I need the shear strain between [1-100] and [11-20] at which ZnS (P6_3mc) has a mean nearest-neighbour distance of 2.3186 Å, with a tolerance of 0.0005 Å. To find it I ran PBEsol calculations in the unnamed code at several settings. For this check, calculations are possible at 0, +2.25, +4.5 and +6.75 % only, and I cannot add intermediate settings.

My first setting was +4.5 %, which gives 2.3125 Å.

Too low. A single run gives no direction, so I added a run at +6.75 % and got 2.3097 Å.

The straight line through the last two results meets the target at about −0.4 %. At 0 %, the closest setting, the result is 2.3187 Å.

The result is within tolerance of the target, so no further runs are needed. Total: three runs.

I list the runs here in the sequence in which I carried them out.

```
strain (%)  mean nearest-neighbour distance (Å)
4.5                                      2.3125
6.75                                     2.3097
0                                        2.3187
```